Here we go through 16 crystals of space group R3m that contain nitrogen, calculating the Debye temperature of one at a time with PET-OMAD-S in UPET 0.3.1, until one reaches 1101.7 K within 20.0 K.

Below, each candidate is shown with its mean atomic mass, which is known beforehand.

| candidate | mean atomic mass (u) |
|---|---|
| Sc2AlIn2N5 | 41.66 |
| Al2In3As4N | 71.21 |
| Y2Sc2AlN5 | 36.47 |
| ZrHf2N4 | 72.03 |
| Y2Sc2GaN5 | 40.75 |
| Ga7As3N4 | 54.92 |
| ScInN2 | 46.95 |
| In5As2PN2 | 78.29 |
| YSc3InN5 | 40.86 |
| Hf2TiNbN4 | 69.22 |
| TiWCN | 64.43 |
| Y2ScAlN4 | 38.22 |
| Y2Sc2InN5 | 45.26 |
| YScN2 | 40.47 |
| TaNb2V2N5 | 53.87 |
| AlBN2 | 16.45 |

The choice is guided by a trend seen in earlier results for crystals of space group R3m that contain nitrogen: a higher mean atomic mass mostly means a lower Debye temperature.

The first candidate is Al2In3As4N, and its Debye temperature comes out as 280.2 K. That falls short. A crystal with a lower mean atomic mass is next, namely AlBN2 at 16.45 u, giving 1094.5 K. This crystal is the one we were looking for.